# Finding the share of Ba replaced by Pb that gives BaSe (rock salt) the wanted volume per atom

At what share of Ba replaced by Pb does BaSe (rock salt) reach a volume per atom of 31.06 Å³, within 0.30 Å³? To find out, I run calculations with LDA in Quantum ESPRESSO. The setup allows runs at 0, 25, 50, 75 and 100 %, with no settings in between or beyond these.

Starting at 0 %, the calculation gives 34.22 Å³. The starting point was the extreme setting, and the value it produced was too high. Because no setting lies further out, the remaining candidates are all on one side. Running 50 % gives 31.03 Å³. The target of 31.06 Å³ is now met within the tolerance, so the search ends after two runs.